Locating the biaxial strain in the (100) plane at which Cd5TeSe2S2 (I-4m2) reaches a target density

The question here is at which biaxial strain in the (100) plane the density of Cd5TeSe2S2 (I-4m2) reaches 5.42 g/cm³, within 0.01 g/cm³. We answer it with Stillinger-Weber calculations in LAMMPS. Keep in mind that calculations can be run only at -0.75, 0, +0.75 and +1.5 %, so the answer has to be one of these settings.

A first run at 0 % yields 5.48 g/cm³. The result so far is too high, and stretching a crystal usually lowers its density. On that basis the search continues with +1.5 %, which returns 5.37 g/cm³.

A straight line through the last two runs reaches the target at about +0.82 %. The nearest available setting is +0.75 %, which gives 5.42 g/cm³. That is close enough to the target of 5.42 g/cm³, and the search stops after three runs.